Biaxial strain in the (010) plane needed to reach a target volume per atom in ZrHfO4 (Pc)

At which biaxial strain in the (010) plane does the volume per atom of ZrHfO4 (Pc) reach 11.595 Å³, within 0.020 Å³? This is answered here by calculations with PBE in VASP 6.6.1. The data set covers the settings 0, +0.75, +1.5 and +2.25 % and no others.

At 0 %, the starting point, the result is 11.430 Å³. Because stretching a crystal usually gives it more volume, a result that is too low tells us which side to search on. The next run uses +0.75 % and gives 11.544 Å³.

The value came closer to the target but did not reach it, so the next run is at +1.5 %, further along. The result is 11.659 Å³. No available setting meets the target. Of the neighbouring settings +0.75 % and +1.5 %, whose results bracket 11.595 Å³, neither is close enough, and +0.75 % comes nearest with 11.544 Å³. Linear interpolation between them puts the target at about +1.08 %.